## Matching a required minimum direct gap within a set of crystals of space group Cmm2

Which of 8 crystals of space group Cmm2 reaches a minimum direct gap of 1.05 eV within 0.06 eV? I address this with SCAN calculations in VASP 6.6.1, one candidate after another. Earlier calculations give the volume per atom for each candidate, as summarised below.

| candidate | volume per atom (Å³) |
|---|---|
| Mg2TaSb3O12 | 11.21 |
| Mg2Sb3AsO12 | 10.69 |
| V2MoO8 | 12.87 |
| Si5GeSn2 | 23.51 |
| Nb2MoO8 | 14.15 |
| Si5Ge3 | 20.97 |
| TaAu3Te2S2 | 27.06 |
| Ta2MoO8 | 13.78 |

I guide the selection by a trend seen in earlier results for crystals of space group Cmm2: a larger volume per atom mostly comes with a smaller minimum direct gap.

1. For the first candidate, Si5GeSn2, the calculation gives 0.37 eV.
2. The result falls short of the target. I therefore choose Si5Ge3, whose volume per atom is smaller at 20.97 Å³, and obtain 0.58 eV.
3. A linear estimate from the last two points gives a volume per atom of about 15.29 Å³. I therefore calculate Nb2MoO8, with 14.15 Å³ the closest remaining, and get 2.05 eV.

I conclude the search after three runs without finding the wanted crystal. The search rule, together with the computed values, places the required volume per atom between 14.15 Å³ and 20.97 Å³, and none of the candidates not yet tried lies there. Of all results, the value for Si5Ge3, 0.58 eV, came closest.